## Selecting from crystals of space group Imm2 that contain sulfur by minimum direct gap

The question is which of 10 crystals of space group Imm2 that contain sulfur has a minimum direct gap of 2.9 eV, within 0.1 eV. The minimum direct gap is calculated for one candidate at a time with HSE06 in VASP 6.6.1. The crystal structures had been relaxed with r2SCAN beforehand. The mean atomic mass is already known for each candidate and is listed in the following table.

| candidate | mean atomic mass (u) |
|---|---|
| GaInTeS2 | 75 |
| MgZn2Se2S | 58 |
| Al2Se2S | 49 |
| Zn3SeS2 | 57 |
| Ga2Se2S | 66 |
| Al2SeS2 | 39 |
| In2Se2S | 84 |
| Cd3SeS2 | 80 |
| Lu4Cu4Se7S | 96 |
| Hg7SeS6 | 120 |

Among crystals of space group Imm2 that contain sulfur, earlier results indicate that a higher mean atomic mass mostly goes with a smaller minimum direct gap. The search uses this as a guide. The first calculation concerns Al2Se2S. Its minimum direct gap comes out at 3.3 eV. Because the result lies above the target, the choice falls on a crystal with a higher mean atomic mass, namely MgZn2Se2S (58 u). The calculated value is 2.9 eV. This satisfies the tolerance, so the crystal is the one sought. The search required two runs in total.